The aim is to find, among 16 crystals that contain bismuth, one with a band gap of 2.9 eV within 0.1 eV. Candidates are calculated one by one using HSE06@PBE in GPAW 26.7.0. The geometries used here were obtained from an earlier relaxation with PBE. Below, the candidates are listed together with their mean atomic mass, which is known beforehand.

| candidate | mean atomic mass (u) |
|---|---|
| LuAlBi2O6 (R3) | 71.59 |
| Ca3BiP (P-6m2) | 72.04 |
| RbAgBi2O4 (C2) | 84.41 |
| Ba2TaBiSe6 (Fm-3m) | 113.84 |
| BiPO5 (Cc) | 45.71 |
| LiBeBi (P6_3/mmc) | 74.98 |
| K2AgBi (Cmcm) | 98.76 |
| InBiSb2Te4Se2 (Pm) | 123.57 |
| KSrZrBiO6 (F-43m) | 52.29 |
| K2Mg2BiSb (P4mm) | 76.26 |
| Bi6Sb2AsPCl2O8 (P1) | 90.11 |
| Cs3BiSbCl9 (P3m1) | 74.89 |
| Na3Li3Bi2 (P3m1) | 63.47 |
| Bi3PO7 (P-1) | 69.99 |
| Cs4NbBiCl12 (R-3m) | 69.94 |
| BiSb2I2Br (P2_1) | 131.03 |

In earlier results for crystals that contain bismuth, crystals whose mean atomic mass is higher mostly have a band gap that is smaller. This trend steers the search.

First, Ca3BiP is calculated, giving 0.6 eV. The last result is short of the target, so the search moves to BiPO5, which has a lower mean atomic mass (45.71 u). It returns 3.5 eV. Drawing a straight line through the two most recent results points to a mean atomic mass near 51.16 u. We therefore try KSrZrBiO6 (52.29 u) and obtain 2.9 eV. This crystal meets the target of 2.9 eV, which concludes the search after three runs.